To find the strain along [0001] under uniaxial stress at which MnCo (WC type) has a transverse strain of 0.78 % (within 0.07 %), I ran a series of PBEsol calculations with SIESTA 5.4.2. We can run the calculation at -3, -1.5, +1.5 and +3 % and at no other setting.

The search begins at +1.5 %, which gives −0.46 %.

Because a crystal that is stretched in one direction usually shrinks across it, a result that is too low points toward −3 %. Running that setting gives 0.77 %. That meets the target within the tolerance, so we can stop here.